# A search over the biaxial strain in the (001) plane for a desired volume per atom in Li2PtH6 (Fm-3m)

At which biaxial strain in the (001) plane does the volume per atom of Li2PtH6 (Fm-3m) come to 8.235 Å³, within a tolerance of 0.020 Å³? Calculations with PBEsol, carried out in Quantum ESPRESSO, are used to answer this. Runs were possible at 0, +1.2, +2.4 and +3.6 % only, and the discussion below is confined to these settings.

The search begins at 0 %, where the result is 7.968 Å³. At +2.4 %, the calculation gives 8.229 Å³. This setting was selected because the preceding value was too low and because stretching a crystal usually gives it more volume. At +2.4 %, the calculation gives 8.229 Å³, which satisfies the target of 8.235 Å³. In total, two runs were required.